**Searching among crystals of space group P4_122 that contain oxygen for a given lattice parameter a**

The task is to find, among 12 crystals of space group P4_122 that contain oxygen, a crystal with a lattice parameter a of 6.015 Å, to within 0.020 Å. Each candidate is calculated separately with PBE+U in VASP. The mean atomic mass of every candidate is known beforehand and is shown below.

```
candidate  mean atomic mass (u)
NbCoCuO4                  39.91
NaMnWO4                   46.54
LiCoOsO4                  45.73
HfMn2O4                   50.34
MnZn2O4                   35.67
NaCoIrO4                  48.31
NbMnAgO4                  45.67
VZnCuO4                   34.84
ZnFeCoO4                  34.88
NbFeAgO4                  45.80
TiZnCoO4                  33.74
ZnCoIrO4                  54.36
```

We can make use of earlier results for crystals of space group P4_122 that contain oxygen. In those, the mean atomic mass and the lattice parameter a mostly rise together, so a higher mean atomic mass points to a larger lattice parameter a.

We start the search with NbMnAgO4 and obtain 6.611 Å.

That is too high, so next we pick a crystal with a lower mean atomic mass: VZnCuO4, at 34.84 u. It gives 5.988 Å.

Following the straight line through the last two results leads to a mean atomic mass near 35.31 u. The best match left is MnZn2O4, at 35.67 u. Its value is 6.021 Å.

This is within the tolerance of the target, so this crystal is the one we were looking for.